The question in this section is which of 9 crystals that contain nickel has a Debye temperature of 391.14 K, to within 9.00 K. The Debye temperature was calculated one candidate at a time with MACE-MPA-0 in MACE. The table below lists the volume per atom of each candidate, taken from earlier calculations.

| candidate | volume per atom (Å³) |
|---|---|
| Ni2PdPtSi3Ge (Pm) | 13.9 |
| FeCoNi5Pd (P4/mmm) | 11.7 |
| HfNiBi2O6 (R3) | 13.6 |
| InNi2AuSb (P3m1) | 17.5 |
| Co3NiSi2 (Pm) | 10.7 |
| CoNiCu (Cm) | 11.2 |
| AlTlNi2 (P4/mmm) | 14.5 |
| VCoNiSi6 (I4mm) | 13.9 |
| V7Ni (I4/mmm) | 13.0 |

Previous results indicate that, for crystals that contain nickel, those with a larger volume per atom tend to have a lower Debye temperature. I used this to select the candidates.

The search started with HfNiBi2O6, giving a Debye temperature of 322.23 K.

The value is below the target, so the next candidate has a smaller volume per atom. This is FeCoNi5Pd (11.7 Å³), which gives 484.15 K.

A linear estimate based on the last two results suggests a volume per atom of about 12.8 Å³. Of the remaining crystals, V7Ni (13.0 Å³) lies nearest to this, and its result is 397.39 K.

This is close enough to 391.14 K to meet the tolerance, so this crystal is the one that was wanted.